This search looks for the pressure giving BaClF (P4/nmm) a band gap of 5.228 eV, with a tolerance of 0.010 eV. Each run is a PBEsol calculation in Quantum ESPRESSO. The set-up allows 0, 1.5, 3 and 6 GPa only, so any answer has to come from one of these.

The first run, at 3 GPa, gives 5.112 eV. The result falls short of the target, but one run alone says nothing about the direction, so 1.5 GPa is tried next and gives 5.171 eV. A straight line through the last two runs reaches the target at about 0.1 GPa. The nearest setting available is 0 GPa, which gives 5.229 eV. This meets the target of 5.228 eV to within the tolerance, and the search ends.